To find the biaxial strain in its plane that gives ZrHfS4 (single layer) a band gap of 1.414 eV within 0.030 eV, I ran r2SCAN calculations in GPAW. The available settings for runs are -3, -1.5, 0, +1.5 and +3 %, and no others.

At +3 %, the first run gives 1.889 eV. With the first run at the limit of the range giving a value that was too high, every remaining setting lies on one side of it. Next in line was 0 %, which gave 1.582 eV. The last two runs give a linear estimate of about -1.6 %. The next run is at -1.5 %, the nearest setting, and gives 1.399 eV. This lies within the tolerance of the target, which ends the search.

All runs described above are listed below in the order they were made.

| strain (%) | band gap (eV) |
|---|---|
| 3 | 1.889 |
| 0 | 1.582 |
| -1.5 | 1.399 |